We're looking through 10 crystals that contain nitrogen for a minimum direct gap of 3.115 eV, with a tolerance of 0.100 eV. The minimum direct gap of each candidate is calculated with BLYP in VASP as we go. One thing to keep in mind is that the structures were relaxed beforehand with a different method, r2SCAN.

Each candidate comes with a known mean atomic mass:

| candidate | mean atomic mass (u) |
|---|---|
| AlGaIn2N4 (R3m) | 47.80 |
| Sn3N4 (P6_3/m) | 58.88 |
| Ga6AsN5 (P31m) | 46.94 |
| Ga3PN2 (R3) | 44.69 |
| Al6AsN5 (P31m) | 25.57 |
| Hf3N4 (C2/m) | 84.50 |
| SiGe5N8 (Pm) | 35.95 |
| YSc2N3 (Cmcm) | 36.81 |
| Sc3In2N5 (Immm) | 43.45 |
| ScAlN2 (Pna2_1) | 24.99 |

So for crystals that contain nitrogen, earlier results say the mean atomic mass and the minimum direct gap mostly move in opposite directions. A higher mean atomic mass tends to mean a smaller minimum direct gap, and we pick on that basis.

Our first calculation is for Ga6AsN5, which comes to 1.073 eV.

Below the target. Next is ScAlN2, whose mean atomic mass is lower at 24.99 u, giving 3.075 eV.

That matches 3.115 eV, so the search ends here after two runs.